To find the pressure at which HfTi2Pb3O9 (Cmmm) has a change in volume per atom of -3.218 %, within 0.200 %, a series of MACE-MPA-0+D3(BJ) calculations was run in MACE 0.3.16. Only the settings 2, 4, 6 and 8 GPa were available for the runs.

We start at 4 GPa, where the calculation yields -2.256 %. The result exceeds the target, and one run is not enough to tell which way to go. At 8 GPa, the second run yields -4.236 %.

A straight line through the last two runs reaches the target at about 5.9 GPa. The nearest available setting is 6 GPa, which gives -3.276 %. This meets the target of -3.218 % within the tolerance, so the search stops after three runs.